The search covers 13 crystals of space group P3m1, with the aim of finding an elastic constant C33 of 144.0 GPa (tolerance 20.0 GPa). Candidates were calculated one after another with PET-OMat-S in UPET 0.3.1.

For each candidate, the mean nearest-neighbour distance is available from earlier calculations and is given in the following table.

| candidate | mean nearest-neighbour distance (Å) |
|---|---|
| Ga3InSb2As2 | 2.600 |
| ZrNbCN | 2.259 |
| HfV2WN4 | 2.131 |
| NiRhBiAs | 2.569 |
| ZrHf2B2C | 2.362 |
| Cd4Hg2Se3S3 | 2.611 |
| Al3Ga2InSb6 | 2.715 |
| ZrNb2Mo3N6 | 2.169 |
| Mg2HgTe3 | 2.832 |
| Ni2RhRu | 2.530 |
| FeCoPt | 2.528 |
| MgMnO2 | 2.023 |
| FeCoPd | 2.522 |

Earlier results for crystals of space group P3m1 show that those with a larger mean nearest-neighbour distance mostly have a lower elastic constant C33. This trend guided the choice of candidates.

Starting with HfV2WN4, the elastic constant C33 comes out as 695.4 GPa.

The value lies above the target. Mg2HgTe3, whose mean nearest-neighbour distance is larger at 2.832 Å, was calculated next and gives 53.4 GPa.

Linear estimate: a mean nearest-neighbour distance of about 2.733 Å. Nearest remaining candidate: Al3Ga2InSb6, with 2.715 Å. Result: 92.7 GPa.

The linear estimate from the last two results is a mean nearest-neighbour distance of about 2.562 Å. The closest remaining candidate is NiRhBiAs, with 2.569 Å, and it yields 138.7 GPa.

The result matches the target of 144.0 GPa within the tolerance, so this is the crystal sought.